Si2GeN4 (I-42d): choice of share of Si replaced by Sn for a target bulk modulus

This entry looks for the share of Si replaced by Sn at which Si2GeN4 (I-42d) has a bulk modulus of 203.17 GPa, within 3.00 GPa. The runs use SevenNet-l3i5 in SevenNet. The choice of setting is limited to 25, 50, 75 and 100 %.

The search starts at 75 %. The result there is 146.77 GPa.

The result is too low. With only one point, the direction is unknown. A second run at 25 % gives 203.99 GPa.

This is within the tolerance of the target. The search ends.